## Finding the right biaxial strain in the (001) plane for a chosen density in Li2W2O7 (P-1)

We want the biaxial strain in the (001) plane at which Li2W2O7 (P-1) has a density of 6.076 g/cm³, to within 0.010 g/cm³, and we find it with r2SCAN calculations in VASP 6.6.1. Runs are possible at -2, -1, 0, +1 and +2 %, and at no other settings.

We start at 0 % and get 6.010 g/cm³.

Physics gives a clear hint here, since stretching a crystal usually lowers its density. As the value so far is too low, the next step is −2 %, which yields 6.120 g/cm³.

A straight line through the last two runs reaches the target at about −1.2 %. The nearest available setting is −1 %, which gives 6.070 g/cm³.

With this result inside the tolerance, the search is complete after three runs.